The search concerned Si4Ge5Sn (I-4m2): at which strain along [001] under uniaxial stress would its minimum direct gap be 0.294 eV, within 0.006 eV? It was carried out with PBE in CP2K 2026.2. No settings other than -1, 0, +1 and +2 % could be used for the runs.

The value obtained in the first run, at 0 %, was 0.345 eV. As the result lay above the target and the direction was not yet known, a second run was made at +1 %. This gave 0.385 eV. A linear estimate from the last two runs placed the target near -1.3 %. The run was made at the nearest available setting, -1 %, and gave 0.298 eV. With 0.298 eV at -1 %, the target was met, and no further runs were needed. The search had taken three runs.